The task is to find the strain along [0001] under uniaxial stress for which the transverse strain of Sc3AlO6 (R3) equals 0.380 %, allowing 0.070 %. Runs are done with PBE in Quantum ESPRESSO. Only -3, -1.5, +1.5 and +3 % can be run, and nothing else is available.

The first calculation, at -3 %, comes out at 0.686 %. The result is too high, and a crystal that is stretched in one direction usually shrinks across it. Moved to +1.5 % accordingly, which gives -0.330 %. A straight line through the last two runs reaches the target at about -1.6 %. Nearest available setting is -1.5 %, which gives 0.340 %. That meets the target of 0.380 % within tolerance. No further runs needed.